Using PET-OMAD-S in UPET, we search for the biaxial strain in the (001) plane at which Ga8SbAs6P (Pmm2) has a density of 5.12 g/cm³, to within 0.01 g/cm³. Calculations are available only at -2, -1, 0, +1 and +2 %.

Starting at −2 %, we obtain 5.34 g/cm³. The value so far is too high. Since stretching a crystal usually lowers its density, the next run used −1 %, which gave 5.28 g/cm³. The linear estimate from the last two runs places the target near +1.7 %. We run at +2 %, the closest available setting, and obtain 5.13 g/cm³. The result meets the target of 5.12 g/cm³ within the tolerance, ending the search after three runs.

For reference, the table gives all runs in the sequence in which they were performed.

```
strain (%)  density (g/cm³)
−2                     5.34
−1                     5.28
2                      5.13
```